The goal is to find the strain along [11-20] under uniaxial stress at which the density for FeI2 (CdI2 type) comes to 5.687 g/cm³, within 0.004 g/cm³. I ran rev-vdW-DF2 calculations in VASP 6.6.1 at several settings. Runs are limited to -1, 0, +1 and +2 %, and no other settings are available.

First run: -1 %, giving 5.747 g/cm³. The value so far is too high. Since stretching a crystal usually lowers its density, the next setting to try is +1 %, which gave 5.688 g/cm³. That sits within the tolerance of the target, so no further runs are needed. Total: two runs.